# Pressure and the lattice parameter a of Ga2CdAs2 (Cmmm)

The task is to find the pressure at which the lattice parameter a of Ga2CdAs2 (Cmmm) reaches 3.6660 Å, within 0.0060 Å. PBE+D3(BJ) calculations in the unnamed plane-wave code provide the answer. We can run calculations only at 0, 2, 4 and 6 GPa.

The search begins at 0 GPa, which gives 3.7814 Å.

The current result is too high, and pressure usually shortens the lattice parameters. The search therefore tries 4 GPa next and obtains 3.7009 Å.

A straight line through the last two runs reaches the target at about 5.7 GPa. The nearest available setting is 6 GPa, which gives 3.6684 Å.

That result meets the tolerance, and the search ends after three runs.